Dependence of the band gap of KLaZr2O6 (I-42m) on the pressure

At what pressure does the band gap of KLaZr2O6 (I-42m) come to 5.480 eV, within 0.006 eV? To find out, calculations were run with HSE06 in the unnamed code. All structures had first been relaxed using LDA, and these calculations start from the relaxed geometries. Calculations are available only at the settings 0, 1.5, 3 and 4.5 GPa.

A first calculation at 0 GPa gives a value of 5.446 eV. The result of the first run, made at an end of the range, is too low. Only settings on one side are left, and 3 GPa comes next, giving 5.522 eV. A straight line through the last two runs reaches the target at about 1.3 GPa. The nearest available setting is 1.5 GPa, which gives 5.481 eV. That result is within the tolerance, and the search is complete after three runs.